The question addressed here is at which biaxial strain in the (0001) plane the density of Li2NbBiO6 (R3) equals 5.28 g/cm³ to within 0.02 g/cm³. Calculations with MACE-MPA-0 in MACE 0.3.16 are used to answer it. The available runs are restricted to the settings 0, +1.2, +2.4 and +3.6 %.

At 0 %, the first run yields 5.50 g/cm³.

As the current value is too high and stretching a crystal usually lowers its density, the search moves to +2.4 %. The result there is 5.29 g/cm³. This meets the target within the tolerance, and the search is concluded.